**Finding the pressure that gives In12CuAg2Au (Pmm2) a chosen lattice parameter b**

Which pressure brings the lattice parameter b of In12CuAg2Au (Pmm2) to 5.962 Å, give or take 0.002 Å? Runs with r2SCAN in VASP 6.6.1 settle it. The available runs cover 0, 0.5, 1 and 2 GPa and nothing in between.

We start at 0 GPa and obtain 5.973 Å. So far the result is too high, and pressure usually shortens the lattice parameters. That points the search toward 0.5 GPa, where the value becomes 5.961 Å. The value meets the target of 5.962 Å within the tolerance. The search is complete after two runs. An interpolation between the runs places exactly 5.962 Å near 0.458 GPa.